Search for the biaxial strain in its plane that sets the ionisation energy of V2O5 (single layer)

Using PBE in GPAW, runs at several settings of the biaxial strain in its plane are made until the ionisation energy of V2O5 (single layer) lies within 0.007 eV of 8.721 eV. Calculations are available only at -0.75, 0, +0.75 and +1.5 %.

A first calculation at −0.75 % gives 8.829 eV. With the extreme setting already giving too high a value, only settings in one direction are left to test. Next is +0.75 %, with a result of 8.720 eV. This meets the target of 8.721 eV within the tolerance, and no further runs are needed. By interpolation, the setting for exactly 8.721 eV is about +0.736 %.